Finding the share of N replaced by C that gives Sc3InN4 (Pm-3m) a chosen lattice parameter a

The task here is to find the share of N replaced by C that brings the lattice parameter a of Sc3InN4 (Pm-3m) to 4.5747 Å, with a tolerance of 0.0010 Å. The answer comes from calculations with MACE-MPA-0 using MACE 0.3.16. Calculations are available only at the following settings: 0, 3.12, 6.25 and 12.5 %.

A first run at 6.25 % yields 4.5655 Å. This is too low, and a single run does not show which way to go. So a second run is made at 0 %. It gives 4.5553 Å.

A linear estimate from the last two runs puts the target at about 11.9 %. The nearest setting we can use is 12.5 %, and it gives 4.5753 Å. The result lies within the tolerance, so no further runs are needed.